The goal is the strain along [010] under uniaxial stress that brings the minimum direct gap of MgZnO2 (C2/m) to 1.943 eV, within 0.008 eV. We calculate with rev-vdW-DF2 in CP2K 2026.2. The calculations start from structures already relaxed with r2SCAN. Runs exist only at the following settings: 0, +1, +2 and +3 %.

At +3 %, the first calculation yields 1.793 eV. A value that is too low at the outermost setting leaves only one direction open. The search therefore tries +2 % next and obtains 1.843 eV. From a linear estimate through the last two points, the target lies near 0.0 %. We take 0 %, the nearest setting, and get 1.947 eV. The result is close enough to the target, and no further run is needed.